Among 11 crystals of space group Cmc2_1, we look for one with a minimum direct gap of 0.81 eV ± 0.08 eV. Candidates are calculated one by one with PBEsol in the unnamed plane-wave code.

The formation energy of every candidate is known from earlier calculations and listed below.

```
candidate  formation energy (eV/atom)
MgZn2Se2S                      -0.903
Ga3As2P                        -0.336
Ba2PbAs2                       -0.861
Mg2ZnSe2S                      -1.085
Ag2SiSe3                       -0.222
Al3As2P                        -0.480
Ba2CaAs2                       -1.145
NbBiO4                         -2.162
Mg2AsN3                        -0.573
Al2GaN3                        -1.175
Ga3AsN2                        -0.339
```

Earlier calculations on crystals of space group Cmc2_1 show formation energies and minimum direct gaps mostly moving in opposite directions: a higher formation energy tends to come with a smaller minimum direct gap. The search relies on this.

We begin with Al3As2P. Its minimum direct gap comes out as 1.91 eV. To bring the value down, the next choice has a higher formation energy: Ag2SiSe3, with -0.222 eV/atom, giving 0.67 eV. A straight line through the last two results puts the target at a formation energy of about -0.251 eV/atom. Of the remaining candidates, Ga3As2P comes nearest (-0.336 eV/atom) and gives 0.85 eV. With this result, the crystal fits the target of 0.81 eV, and no further candidates are needed. The search took three runs.